Searching over the biaxial strain in the (100) plane for a wanted band gap in W4SeS7 (Cm)

The question is at what biaxial strain in the (100) plane the band gap of W4SeS7 (Cm) equals 0.90 eV, give or take 0.01 eV. Each run is a PBE+D3(BJ) calculation in GPAW. The available settings are -3.6, -2.4, -1.2 and 0 %, and no others.

We start at -3.6 % and get 0.94 eV. Too high on the first run, at the edge of the range. Only one direction is left to search. With -2.4 %, the result is 0.90 eV. Good enough. The search is finished.